# Adjustment of pressure toward a set mean nearest-neighbour distance for SiGe2C (R3m)

The mean nearest-neighbour distance of SiGe2C (R3m) was to be brought to 2.13 Å, within 0.01 Å, by choosing the pressure. Each run used PBE in GPAW. Runs were possible only at 0, 4, 8 and 12 GPa.

The search started at 12 GPa, which gave 2.04 Å. It is known that pressure usually brings the atoms closer together. Because the current value was too low, 8 GPa was chosen next. It gave 2.05 Å.

The last step went the right way but not far enough, so the next run was at 4 GPa. It gave 2.11 Å. The result moved toward the target but fell short. A run further on, at 0 GPa, gave 2.13 Å. The result fell inside the tolerance, so no further runs were made. The search took four runs.